Which of these 9 crystals of space group I-4 that contain tellurium has an elastic constant C44 of 15.00 GPa, to within 0.50 GPa? To find out, we calculate the elastic constant C44 for one candidate at a time, using PET-OMat-S in UPET.

Before we begin, it helps to look at the mean nearest-neighbour distance of each candidate. The values come from earlier calculations and are shown below.

| candidate | mean nearest-neighbour distance (Å) |
|---|---|
| AlInCu2Te4 | 2.64 |
| Mg4HgTe5 | 2.83 |
| CdCuAgSiTe4 | 2.64 |
| MgCu2SnTe4 | 2.66 |
| NaAl2AgTe4 | 2.72 |
| Zn4HgTe5 | 2.70 |
| ZnAu2GeTe4 | 2.70 |
| AlInAg2Te4 | 2.72 |
| ZnAg2SiTe4 | 2.64 |

Let us use what is already known about crystals of space group I-4 that contain tellurium. For these crystals, earlier results show that a larger mean nearest-neighbour distance mostly comes with a lower elastic constant C44, and this helps us decide which candidate to try. We begin the search with AlInAg2Te4. The result is 20.42 GPa. The result is above the target. Moving to a larger mean nearest-neighbour distance leads to Mg4HgTe5, whose mean nearest-neighbour distance is 2.83 Å. The calculation gives 14.91 GPa. This falls within the tolerance, so the search is complete after two runs, and this crystal is our answer.